We want the strain along [100] under uniaxial stress at which Al2Ga2BiAs3 (Pm) has a uniaxial stress of 0.85 GPa. A tolerance of 0.09 GPa is allowed. The runs use PBE+D3(BJ) in VASP. Only -1, -0.5, +0.5 and +1 % can be used as settings.

The first run is at −0.5 %. It gives −0.48 GPa. So far the value is too low. Physics helps here: more stretching needs more tensile stress. The next run therefore uses +0.5 % and gives 0.43 GPa.

The last two runs define a straight line. It meets the target at roughly +0.96 %. At +1 %, the nearest setting, we get 0.88 GPa. Close enough. The search stops after three runs.